Among 11 crystals that contain silicon, we look for one whose mean nearest-neighbour distance equals 1.837 Å within 0.030 Å. The unnamed code calculates the mean nearest-neighbour distance at the r2SCAN level for one candidate at a time. Below, the table shows the mean atomic mass already available for all candidates.

| candidate | structure | mean atomic mass (u) |
|---|---|---|
| Si3SnO8 | P2/m | 27.6 |
| VSi | rock salt | 39.5 |
| Ti2VMoSi4 | Pmm2 | 44.4 |
| ZrSiO4 | Cmmm | 30.6 |
| Ba6SiSnO10 | I-42m | 62.8 |
| ZrTiSi | P-62m | 55.7 |
| Co3Ni2Si10 | R-3m | 38.3 |
| NaCdAgSiS4 | I-4 | 49.9 |
| SiGeO4 | P-6m2 | 27.5 |
| YScSi | I4/mmm | 54.0 |
| Si7Sn | Pm | 39.4 |

For crystals that contain silicon, earlier results link a higher mean atomic mass to a larger mean nearest-neighbour distance in most cases, and the search follows this trend.

The first candidate is Co3Ni2Si10, with a mean nearest-neighbour distance of 2.279 Å. Above target. Next comes SiGeO4, with a lower mean atomic mass (27.5 u), and the result is 1.630 Å. Fitting a straight line to the last two points gives a mean atomic mass of roughly 30.9 u. Of the remaining crystals, ZrSiO4 comes closest at 30.6 u. It yields 1.848 Å. That result matches the target within the tolerance, and this crystal is the one the search looks for.